At which biaxial strain in the (0001) plane does the band gap of RbBe2BO3F2 (R32) come to 8.51 eV, within 0.02 eV? Calculations with PBE0@PBE, run in GPAW, are used to find out. These calculations start from structures that had already been relaxed with PBEsol. Runs can be carried out at -3.6, -2.4, -1.2 and 0 %, and nowhere in between.

Starting at -3.6 %, the result is 8.38 eV. With the first result too low at an end of the range, only one side of the settings was left to try. Setting -1.2 % came next and yielded 8.62 eV.

A straight line through the last two runs reaches the target at about -2.3 %. The nearest available setting is -2.4 %, which gives 8.52 eV. The result is within the tolerance, and no further runs are needed.